Candidates: 14 crystals of space group Cm. Target transverse speed of sound: 2.81 km/s, within 0.07 km/s. Method: PET-OMat-S in UPET 0.3.1, one candidate at a time. For every candidate, the mean atomic mass is already known:

| candidate | mean atomic mass (u) |
|---|---|
| TaNbP4 | 66.29 |
| SiGe3 | 61.49 |
| Al2GaInSb4 | 90.69 |
| TaAl2Co3 | 68.62 |
| Ta2W2Mo | 165.11 |
| ZnIn2TeSe3 | 94.22 |
| Si10GeC | 30.46 |
| CrNi10W | 68.56 |
| Nb2W2As3P5 | 77.76 |
| ZnCd3Te2Se2 | 101.97 |
| Nb3Co6PtW3 | 106.07 |
| NiPt3W | 165.55 |
| PtSn3Se7S | 94.67 |
| Al3GaB2As4P2 | 44.49 |

Earlier results for crystals of space group Cm show a trend. Those with a higher mean atomic mass mostly have a lower transverse speed of sound. This guides the choice.

The search starts with SiGe3. The result is 3.27 km/s.

That is too high. The next candidate has a higher mean atomic mass: Nb2W2As3P5, at 77.76 u. It gives 3.48 km/s.

The result for Nb2W2As3P5 moved away from the target. This goes against the rule of thumb. The mean atomic mass alone does not decide the outcome. Since the value is above the target, Nb3Co6PtW3 follows, its mean atomic mass of 106.07 u being higher. It returns 2.83 km/s.

This crystal fits the requirement. No further candidates are needed.